The aim was to identify, among 13 crystals of four elements, a crystal whose density of states near the Fermi level equals 0.325 states/eV per atom to within 0.020 states/eV per atom. Calculations at the vdW-DF level were run with SIESTA for one candidate at a time. From earlier calculations, the following values of mean nearest-neighbour distance are available for the candidates.

```
candidate,structure,mean nearest-neighbour distance (Å)
Ti2Cu3IrW2,I4mm,2.643
Co2Ni2Si3Ge,Pm,2.331
Sr2TiRuO6,I4/m,2.131
Ti2Cu3RuW2,I4mm,2.622
TiNbAl2Ru4,P4/mmm,2.686
Sr2ZrRuO6,I4/m,2.166
Ti2CoCu3W2,I4mm,2.581
Sr2NbRuO6,I4/m,2.152
NbMoCN,R3m,2.169
Ti2NiCu3W2,I4mm,2.617
TiNbCN,R3m,2.188
Ti2BiSbO6,Cm,2.014
Sr2HfRuO6,I4/m,2.165
```

The selection is guided by earlier results for crystals of four elements, in which a larger mean nearest-neighbour distance mostly went with a higher density of states near the Fermi level. NbMoCN was calculated first, yielding a density of states near the Fermi level of 0.429 states/eV per atom. A result above the target was obtained, so Sr2TiRuO6 was selected, having a smaller mean nearest-neighbour distance of 2.131 Å. The calculation gave 0.270 states/eV per atom. A result below the target was obtained, so Sr2ZrRuO6 was selected, having a larger mean nearest-neighbour distance of 2.166 Å. The calculation gave 0.312 states/eV per atom. The target of 0.325 states/eV per atom is thus met within the tolerance, and the search is concluded after three runs.